**Dependence of the density of Ta (bcc) on biaxial strain in the (110) plane**

The target is a density of 15.993 g/cm³ for Ta (bcc), within 0.030 g/cm³. The corresponding biaxial strain in the (110) plane is located by a sequence of r2SCAN calculations in GPAW. Calculations can be carried out only at 0, +1.5, +3 and +4.5 %.

A first calculation at 0 % gives 16.572 g/cm³.

The current value is too high. It is known that stretching a crystal usually lowers its density. The search therefore moves to +1.5 %, which yields 16.350 g/cm³.

Linear estimation from the last two results places the target near +3.9 %. The closest setting available is +4.5 %, where the value is 15.992 g/cm³.

This value meets the target of 15.993 g/cm³ within the tolerance, and no further run is needed.